## Determination of the strain along [0001] under uniaxial stress at which ZnTe (wurtzite) attains a prescribed minimum direct gap

The aim is to find the strain along [0001] under uniaxial stress that brings the minimum direct gap of ZnTe (wurtzite) to 1.11 eV, within 0.01 eV. This is done by a sequence of calculations with WC in Quantum ESPRESSO 7.5. Relaxation of the crystal structures had been carried out with PBEsol before the present calculations were made. The settings open to calculation are restricted to 0, +0.8, +1.6 and +2.4 %.

The search is begun at 0 %, where 1.28 eV is obtained. The first run was made at the outermost setting available, and the value it gave lies above the target. Only settings on one side therefore remain, and the next run is made at +0.8 %, which gives 1.22 eV. If the last two runs are joined by a straight line, the target is reached at about +2.27 %. The nearest setting that can be used is +2.4 %, where the value is 1.11 eV. The deviation from the target of 1.11 eV is within the tolerance, so the search stops here, after three runs in all.

The complete set of runs discussed above is given in the table that follows, arranged in the order of execution.

\begin{tabular}{lr}
\hline
strain (\%) & minimum direct gap (eV) \\
\hline
0 & 1.28 \\
0.8 & 1.22 \\
2.4 & 1.11 \\
\hline
\end{tabular}